**Maximum zone-centre phonon frequency without LO shift of MgGeAs2 (I-42d) as a function of pressure**

The aim of this series of runs is to find the pressure at which the maximum zone-centre phonon frequency without LO shift of MgGeAs2 (I-42d) reaches 316.73 cm⁻¹, within 1.00 cm⁻¹. Each run is a PBEsol calculation in the unnamed plane-wave code. The settings available for runs are 0, 1.5, 3 and 4.5 GPa, and each run uses exactly one of them.

The first run, at 0 GPa, gives 287.68 cm⁻¹. The search began at one end of the settings, where the result turned out too low. Only one direction was left open after that, and the following run, at 1.5 GPa, gave 298.26 cm⁻¹. A linear estimate from the last two runs places the target near 4.1 GPa, so the next run is made at the nearest available setting, 4.5 GPa. It yields 317.20 cm⁻¹. As this lies within the tolerance of the target, the search ended at this point.